There are 8 sheets that contain rhenium to choose from. We want one whose density of states near the Fermi level is 0.416 states/eV per atom, to within 0.008 states/eV per atom. The density of states near the Fermi level is calculated for each candidate in turn, with VASP 6.6.1 at the rev-vdW-DF2 level.

We already have mean nearest-neighbour distances for all candidates from earlier calculations. They are listed below.

```
candidate           form  mean nearest-neighbour distance (Å)
ReWMo2S8    single layer                                2.404
ReSnS4          2 layers                                2.319
ReW2S6      single layer                                2.412
ReTeSe      single layer                                2.604
ReMo2Se3S3      2 layers                                2.443
ReWS4       single layer                                2.400
ReWMoS6         2 layers                                2.395
ReWO6           2 layers                                1.818
```

In earlier results for sheets that contain rhenium, candidates whose mean nearest-neighbour distance is larger mostly have a density of states near the Fermi level that is higher. We rely on this when choosing.

For ReWS4, the first candidate, we get 0.499 states/eV per atom. Too high. We move to a smaller mean nearest-neighbour distance and try ReSnS4 (2.319 Å). The result is 0.416 states/eV per atom. This is the crystal the search was after. It took two runs to find it.